Which of 9 crystals of two elements has a mean nearest-neighbour distance of 2.188 Å, within 0.030 Å? We calculate the mean nearest-neighbour distance one candidate at a time with PBEsol in the unnamed plane-wave code. The candidates and their known mean atomic masses are as follows.

| candidate | structure | mean atomic mass (u) |
|---|---|---|
| Cu3As | Pm-3n | 66.39 |
| Ga2Te5 | I4/m | 111.06 |
| V8N | P4_2/mnm | 46.84 |
| PdGe | zinc blende | 89.53 |
| TaAu | P4/nmm | 188.96 |
| Ti5Ta | P-62m | 70.05 |
| TiIr7 | Fm-3m | 174.18 |
| WSi2 | I4/mmm | 80.00 |
| MoN | rock salt | 54.98 |

Guiding the search is a trend seen earlier in crystals of two elements, whose members with a higher mean atomic mass mostly show a larger mean nearest-neighbour distance.

The first candidate is WSi2, with a mean nearest-neighbour distance of 2.594 Å. The value lies above the target. Next is V8N, whose mean atomic mass of 46.84 u is lower, and it gives 2.181 Å. The search is therefore over: this crystal meets 2.188 Å.